The aim is to find which of 11 point defects in crystals that contain germanium has a maximum gap near the Fermi level of 1.42 eV, to within 0.05 eV. The maximum gap near the Fermi level is calculated for one candidate at a time with PBEsol in GPAW.

Earlier calculations give the following distance to the site's neighbours for the candidates:

| candidate | crystal structure | defect | mean distance to neighbours (Å) |
|---|---|---|---|
| GeAsSe | – | Ga-doped, sheet, cell of 24 atoms | 2.46 |
| Si5GeN8 | I-4 | S-doped, cell of 28 atoms | 2.20 |
| Si3Ge2 | R3m | Ga-doped, cell of 30 atoms | 2.42 |
| SiGe2 | I-4m2 | 12.5% Sb | 2.60 |
| Ge2PBr | – | Si-doped, sheet, cell of 32 atoms | 2.46 |
| Ge2TeS | Cm | C-doped, cell of 36 atoms | 2.70 |
| GeP | – | Si-doped, sheet, cell of 36 atoms | 2.31 |
| GeS2 | – | 8.33% Ga, sheet | 2.31 |
| Si2Ge3Sn | Cm | 25% Al | 2.50 |
| SiGe3C4 | P-43m | In-doped, cell of 32 atoms | 2.16 |
| SiGe | zinc blende | 6.25% Ga | 2.43 |

The choice is guided by earlier results for point defects in crystals that contain germanium: in these, the maximum gap near the Fermi level is mostly smaller where the distance to the site's neighbours is larger.

The first calculation, for SiGe with 6.25% Ga, gives a maximum gap near the Fermi level of 0.40 eV. Since this lies below the target, the next candidate is In-doped SiGe3C4, with a smaller distance to the site's neighbours of 2.16 Å. It gives 1.46 eV. That matches the target of 1.42 eV, and the search stops after two runs.